The strain along [0001] under uniaxial stress is sought at which the transverse strain of CdPbTeSe (R3m) comes to −0.43 %, to within 0.06 %. Runs use PBEsol with the unnamed code. The entries for this crystal cover -1.6, -0.8, +0.8 and +1.6 % and no other settings.

Starting at −1.6 %, the run gives 0.58 %.

The current result is too high, and a crystal that is stretched in one direction usually shrinks across it. The search therefore moves to +0.8 %. This gives −0.28 %.

Continuing in the same direction, the run at +1.6 % gives −0.56 %.

Neither +0.8 % nor +1.6 %, two neighbouring settings, gives a result within the tolerance, although the target of −0.43 % lies between them. Setting +1.6 % is closer, with −0.56 %. The target would be reached at about +1.23 % on a straight line between the two.